This search aims to find which of 10 iodine-doped crystals reaches a substitution energy of 0.782 eV, to within 0.070 eV. The calculations use PBE in the unnamed code, one crystal after another. Each candidate's distance to the site's neighbours has been calculated before, and those values are collected below.

\begin{tabular}{lrrr}
\hline
candidate & crystal structure & defect & mean distance to neighbours (Å) \\
\hline
Te & P3\_221 & I-doped, cell of 27 atoms & 3.3285 \\
Bi2Sb2As2Te7Se2 & – & I-doped, sheet, cell of 30 atoms & 3.3247 \\
GaCuSeS & Cc & I-doped, +0.75\% biaxial strain in the (001) plane, cell of 32 atoms & 2.7678 \\
Cd2TeSe & R3m & I-doped, cell of 28 atoms & 3.1289 \\
NaLaSeO & R3m & I-doped, cell of 52 atoms & 3.3359 \\
GeSb2Te4 & R3m & I-doped, cell of 28 atoms & 3.2281 \\
Al2S3 & Cc & I-doped, cell of 30 atoms & 2.7559 \\
Sn4TeSe2S5 & Cm & I-doped, cell of 24 atoms & 3.1180 \\
MnZn2Te3 & Imm2 & I-doped, cell of 36 atoms & 2.9038 \\
Cd3Hg2Se2S3 & R3m & I-doped, cell of 40 atoms & 3.0129 \\
\hline
\end{tabular}

The choice is guided by a trend seen in earlier results for iodine-doped crystals: those with a larger distance to the site's neighbours mostly have a lower substitution energy. The calculation begins with I-doped Bi2Sb2As2Te7Se2 and returns 0.248 eV. Since the value is below the target, the search moves to a crystal with a smaller distance to the site's neighbours, namely I-doped Cd2TeSe (3.1289 Å), which gives 0.668 eV. A straight line through the last two results puts the target at a distance to the site's neighbours of about 3.0758 Å. Of the crystals left, I-doped Sn4TeSe2S5 comes closest with 3.1180 Å, and it gives -0.057 eV. Against expectation, I-doped Sn4TeSe2S5 takes the value away from the target. The distance to the site's neighbours alone cannot decide the matter, and the search goes on. Since the value is below the target, the search moves to a crystal with a smaller distance to the site's neighbours, namely I-doped MnZn2Te3 (2.9038 Å), which gives 0.743 eV. The result sits close enough to the target to settle the matter, and the search ends with this crystal after four runs.